# Solving for share of Be replaced by Mn: the net spin moment per atom of BeSe (zinc blende)

We look for the share of Be replaced by Mn that brings the net spin moment per atom of BeSe (zinc blende) to 1.9 μB within 0.1 μB, using HSE06 in VASP. Runs are possible at 25, 50, 75 and 100 %, and at no other setting.

At 100 %, the first calculation yields 2.5 μB. We start at the end of the available settings, and the value comes out too high. The remaining settings all lie on one side, so we take 50 % next and find 1.2 μB. The linear estimate from the last two runs points to about 77 %. We run at 75 %, the closest available setting, and obtain 1.9 μB. With this run the target 1.9 μB is met within the tolerance. The search is complete after three runs.